Target: a lattice parameter a of 15.0274 Å for Al5GaSbAs3P2 (Cm), within 0.0010 Å. Setting: share of Al replaced by Zn. Method: MACE-MPA-0 in MACE. Calculations are available only at 0, 6.67, 10 and 20 %.

We start at 0 %. This gives 14.9913 Å. The search began at an end of the available settings. That result falls short of the target. The next candidate is 10 %, on the only side left. It yields 15.0251 Å. Still short of the target. A run further on, at 20 %, yields 15.0304 Å. Results for 10 % and 20 % enclose the target of 15.0274 Å. These settings are neighbours, and both miss the tolerance. The best result is 15.0251 Å, for 10 %. Interpolating linearly gives an estimate of about 14.3 %.